### Ti (P6/mmm): adjusting pressure to reach a wanted c-axis product of resistivity and mean free path

The question is at which pressure the c-axis product of resistivity and mean free path of Ti (P6/mmm) reaches 13.6 ×10⁻¹⁶ Ω m², to within 0.2 ×10⁻¹⁶ Ω m². We answer it by calculation with PBEsol in the unnamed code. We should keep in mind that runs can only be made at the following settings: 0, 4, 8 and 12 GPa.

We begin at 0 GPa and obtain 14.9 ×10⁻¹⁶ Ω m².
With the first run at one end of the range and its value too high, there is only one direction left to search. 8 GPa comes next and yields 12.6 ×10⁻¹⁶ Ω m².
Treating the last two runs as lying on a straight line, the target falls at about 4.5 GPa. At 4 GPa, the nearest available setting, we find 13.5 ×10⁻¹⁶ Ω m².
This meets the target: at 4 GPa the value is 13.5 ×10⁻¹⁶ Ω m², after three runs in all.

For reference, all of these runs are collected here in the order they were carried out.

| pressure (GPa) | c-axis product of resistivity and mean free path (×10⁻¹⁶ Ω m²) |
|---|---|
| 0 | 14.9 |
| 8 | 12.6 |
| 4 | 13.5 |